### Crystals that contain indium: looking for a chosen formation energy

This search covers 9 crystals that contain indium. The goal is a formation energy of -0.32 eV/atom within 0.05 eV/atom, and we calculate candidates one at a time using PBE in CP2K. The mean atomic mass of each candidate is known beforehand and is shown below.

| candidate | structure | mean atomic mass (u) |
|---|---|---|
| Y2InN3 | I4/mmm | 55.8 |
| InFeBi2O6 | R3 | 68.5 |
| GaIn2BiS6 | R3 | 70.1 |
| In3Ag7 | C2 | 110.0 |
| GaIn3O6 | R3 | 51.0 |
| Ca2InAg | Amm2 | 75.7 |
| La2InCu2 | P4/mbm | 103.9 |
| In8P3N5 | P3m1 | 67.6 |
| GaInSb2 | P4/mmm | 107.0 |

In earlier results for crystals that contain indium, the ones whose mean atomic mass is higher mostly have a formation energy that is higher, so the mean atomic mass is a useful guide here.

To start, we calculate Y2InN3 and get -1.09 eV/atom.

That is too low, so a crystal with a higher mean atomic mass is next: Ca2InAg, whose mean atomic mass is 75.7 u. It gives -0.37 eV/atom.

That matches the target of -0.32 eV/atom, and the search ends after two runs.